This search looks for the thickness of a film with (100) faces at which Ti2N (rutile) reaches a surface energy of 2.87 J/m², within 0.01 J/m². I ran the calculations with r2SCAN in the unnamed plane-wave code. The available settings are limited to 5, 9.9, 14.9 and 19.8 Å, and I have no runs at any other value.

Starting point: 19.8 Å, result 3.04 J/m².

Because the first result was too high at the extreme setting, only one side of the range is left to search. I took 14.9 Å next and obtained 3.03 J/m².

The direction was right, the step too small. At 5 Å I obtained 2.87 J/m².

The result lies within the tolerance of the target, so no further runs are needed.